At what pressure does YNbO4 (Cmmm) reach a lattice parameter b of 7.04 Å, within 0.01 Å? I addressed this with a series of PET-OMAD-S calculations in UPET. Calculations can be carried out only at the following settings: 0, 2.5, 5 and 7.5 GPa.

I started the search at 0 GPa, which gave 7.10 Å.

It is known that pressure usually shortens the lattice parameters. As my value so far was too high, I moved to 2.5 GPa, where the calculation gave 7.04 Å. This is close enough to 7.04 Å to fall within the tolerance, so no further runs were needed.